Among 11 crystals of space group I4/mcm, one with a minimum optical phonon frequency of 117.8 cm⁻¹, within 3.0 cm⁻¹, is sought. Calculations use PET-MAD-S 1.6 in UPET 0.3.1, one candidate per run.

Bulk modulus for each candidate, from earlier calculations:

```
candidate  bulk modulus (GPa)
Al5Pt                   116.6
Ga2Pd                   103.2
Al5Cu                    92.4
KClF4                    22.3
Th2Sn                    63.8
KHCl2                    17.5
KHBr2                    13.7
Th2Al                    56.3
Al5Pd                    98.1
Hf2Rh                   130.5
Th2Ag                    72.0
```

Within crystals of space group I4/mcm, earlier results link a higher bulk modulus to a higher minimum optical phonon frequency in most cases. The selection relies on this. Al5Pd is calculated first. Its minimum optical phonon frequency is 121.8 cm⁻¹. Since the value exceeds the target, Al5Cu is chosen next for its lower bulk modulus of 92.4 GPa. Result: 117.5 cm⁻¹. This crystal meets the target of 117.8 cm⁻¹ within tolerance. The search ends after two runs.